Among 8 crystals of space group Pm, we look for one with a formation energy of -0.804 eV/atom within 0.030 eV/atom, calculating candidates one at a time with PBE+D3(BJ) in VASP 6.6.1. Earlier calculations give the following values of mean nearest-neighbour distance for the candidates.

```
candidate,mean nearest-neighbour distance (Å)
LiInBiSb7Te14,2.98
W3SnTe5Se3,2.69
W2Mo2Se3S5,2.43
ScSb3Te5Se,2.88
VW3Se6S2,2.47
W2Sn2Se7S,2.54
Nb3MoSe3S5,2.47
HfTaTe2Se2,2.68
```

The choice uses the trend found earlier for crystals of space group Pm: a larger mean nearest-neighbour distance mostly comes with a higher formation energy.

Nb3MoSe3S5 comes first and gives -0.996 eV/atom. Too low. The next candidate has a larger mean nearest-neighbour distance: HfTaTe2Se2, at 2.68 Å, gives -0.786 eV/atom. This is the crystal sought, and the search ends.